The task is to find the biaxial strain in the (0001) plane that brings the mean nearest-neighbour distance of MgPb2Se3 (P-3m1) to 2.947 Å, within 0.003 Å, with r2SCAN calculations in GPAW. Calculations are available only at -2.4, -1.2, 0, +1.2 and +2.4 %.

At 0 %, the first run yields 2.934 Å. The value so far is too low. Since stretching a crystal usually moves its atoms apart, the next setting is +1.2 %, which gives 2.948 Å. The result meets the target of 2.947 Å within the tolerance, so the search stops here.